Using SIESTA with PBEsol+D3, we searched for the biaxial strain in the (11-20) plane that brought the band gap of Mg2Zn3CdO6 (P3m1) to 1.485 eV, within a tolerance of 0.010 eV. Only the settings -1, 0, +1 and +2 % were available for the calculations.

We started at 0 % and obtained 1.444 eV.
As the value lay below the target and its dependence on the setting was not yet known, a second point at -1 % was calculated. It gave 1.480 eV.
The target of 1.485 eV was thus met within the tolerance, and no further runs were made.